### Search over biaxial strain in the (010) plane for a target mean nearest-neighbour distance of GeSnO4 (Pmn2_1)

Using LAMMPS with rigid-ion Morse, we change the biaxial strain in the (010) plane for GeSnO4 (Pmn2_1) until its mean nearest-neighbour distance lies within 0.0004 Å of 1.9279 Å. No setting other than -1, 0, +1 and +2 % can be run.

Starting point: 0 %, giving 1.9250 Å. The current result is too low. Because stretching a crystal usually moves its atoms apart, the step goes to +2 %. It gives 1.9309 Å. A straight line through the last two runs reaches the target near +1.0 %. The nearest available setting is +1 %, which gives 1.9279 Å. The result is close enough to 1.9279 Å, and the search ends here.